## Selecting one of the crystals that contain oxygen by its formation energy

A crystal with a formation energy of −3.2168 eV/atom, within 0.0800 eV/atom, is sought among 11 crystals that contain oxygen. One candidate at a time is calculated with BLYP in Quantum ESPRESSO.

The mean atomic mass of each candidate is already known and is listed below.

| candidate | structure | mean atomic mass (u) |
|---|---|---|
| LaNbSi2O8 | I-4m2 | 34.66 |
| BaSrHf2O6 | I-42m | 67.79 |
| ZnO | zinc blende | 40.69 |
| ZnO | rock salt | 40.69 |
| BaSrZrHfO6 | I-4 | 59.07 |
| LaNbSiGeO8 | I-4m2 | 38.38 |
| LaNbGe2O8 | I-4m2 | 42.09 |
| ZnO | P4_2/mnm | 40.69 |
| ZnO | wurtzite | 40.69 |
| HfNbO4 | P-4m2 | 55.90 |
| HfTiO4 | P-4m2 | 48.39 |

We rely on a trend found in earlier results for crystals that contain oxygen. A higher mean atomic mass there mostly comes with a lower formation energy. This trend informs which candidate to try.

Candidate 1 is LaNbSiGeO8. Its formation energy is −2.5361 eV/atom.

The value lies above the target. The next choice is HfTiO4, with a higher mean atomic mass of 48.39 u. It gives −3.2609 eV/atom.

The result agrees with the target of −3.2168 eV/atom within the tolerance. This crystal is the one looked for.